## Biaxial strain in the (001) plane and the density of NaBr (rock salt)

We look for the biaxial strain in the (001) plane that brings the density of NaBr (rock salt) to 3.15 g/cm³ (tolerance 0.01 g/cm³), calculating with PBE in SIESTA. Runs are restricted to -1.2, 0, +1.2 and +2.4 %, and no other settings can be requested.

We start at +2.4 % and obtain 2.98 g/cm³.

The value so far is too low. Since stretching a crystal usually lowers its density, the next setting is +1.2 %, which gives 3.04 g/cm³.

A straight line through the two latest runs hits the target near −1.0 %, so the next run is at −1.2 %. It gives 3.15 g/cm³.

With this result inside the tolerance, the search is complete.